The task is to pick out, from 14 crystals of two elements, a crystal whose band gap is 3.535 eV within 0.300 eV. Candidates are run one after another with G0W0@PBEsol in VASP. Before these runs the structures were relaxed with a different method, PBE. Before starting, the mean atomic mass of each crystal is available, as follows.

```
candidate,structure,mean atomic mass (u)
ZrO2,rutile,41.1
ZrO2,P4_2/nmc,41.1
MgTe,wurtzite,76.0
SiO2,rutile,20.0
ZnS,P6_3mc,48.7
NaBr,rock salt,51.4
NaH,rock salt,12.0
Al2O3,R-3,20.4
CuI,wurtzite,95.2
Si3Ge,R3m,39.2
LiCl,wurtzite,21.2
CsI,CsCl type,129.9
TiO2,P4_2/mnm,26.6
CuI,zinc blende,95.2
```

For crystals of two elements, a higher mean atomic mass has mostly gone with a smaller band gap in earlier results. This guides the choice here.

1. Started with CuI (wurtzite). Its band gap comes out at 2.006 eV.
2. Result below target. Next candidate MgTe, whose mean atomic mass of 76.0 u is lower. It gives 3.481 eV.

This is the crystal sought (target 3.535 eV). Search stopped after two runs.